# Finding the pressure that gives AlBN2 (P-6m2) a chosen lattice parameter c

At which pressure does the lattice parameter c of AlBN2 (P-6m2) reach 6.6657 Å, to within 0.0400 Å? Calculations with rVV10 in the unnamed plane-wave code answer this. The choice is restricted to 0, 2, 4 and 6 GPa.

Starting at 0 GPa, the value comes out at 7.0337 Å. 4 GPa is tried next because the value so far is too high and pressure usually shortens the lattice parameters. The result is 6.4036 Å.

Drawing a straight line through the last two results puts the target near 2.3 GPa. At 2 GPa, the nearest available, the value is 6.6497 Å. This is close enough, and the search ends.